The question here is the biaxial strain in the (0001) plane at which Li3N (P6/mmm) attains a volume per atom of 11.04 Å³, within 0.04 Å³, and it is answered by calculations with PBEsol in VASP. Runs could be performed at -2, -1, 0, +1 and +2 % and at no other settings.

The search begins at 0 %, which gives 10.86 Å³. Here the value was too low, and stretching a crystal usually gives it more volume. The next setting chosen on that basis was +2 %, giving 11.27 Å³. By a linear estimate from the last two runs, the target lies at about +0.9 %. At +1 %, the nearest setting available, the value is 11.06 Å³. The result falls within the tolerance, which concluded the search.